Problem: at which share of Li replaced by Na does the band gap of LiCoO2 (R-3m) reach 1.03 eV, to within 0.01 eV? We answer this with PBE calculations in GPAW. Keep in mind that calculations are available only at 0, 33.3, 66.7 and 100 %, so the answer has to be one of these settings.

A first run at 100 % gives 0.90 eV. A value that is too low at an extreme setting leaves only one direction open. Accordingly, 33.3 % was examined next, and it gave 0.96 eV. Not far enough yet. A run further along, at 0 %, yields 1.02 eV. This meets the target of 1.03 eV within the tolerance, so no further runs are needed.

For reference, here are all the runs in the order they were carried out.

```
share replaced (%)  band gap (eV)
100                          0.90
33.3                         0.96
0                            1.02
```